What we set out to find was the strain along [001] under uniaxial stress that brought the minimum direct gap of Zr2NbAlO8 (I-4) to 3.060 eV within 0.010 eV, using PBEsol calculations in VASP 6.6.1. Only the settings -3, -2, -1 and 0 % are admissible for the calculations.

Our first try was at 0 %, which came out at 3.181 eV. That first run, at the outermost setting, gave a value that was too high. Nothing lay past it, so we went the other way to −1 %, and the result was 3.119 eV. The linear estimate from the last two runs put the target at about −2.0 %, so we went to −2 %, the nearest available setting. That gave 3.053 eV. That met the target. At −2 % we had 3.053 eV, close enough to 3.060 eV, after three runs.